For CaClF (P4/nmm), runs with PBEsol in VASP search for the biaxial strain in the (001) plane that brings the minimum direct gap to 5.533 eV, within 0.004 eV. Sampling is restricted to -3, -1.5, 0, +1.5 and +3 %, with nothing in between.

With -1.5 % as the starting point, the value is 5.515 eV.
That is too low, and one run does not show which way to go, so a second run follows at +1.5 %. It gives 5.534 eV.
The target of 5.533 eV is met within the tolerance, and the search is complete after two runs.
By interpolation, the setting for exactly 5.533 eV is roughly +1.34 %.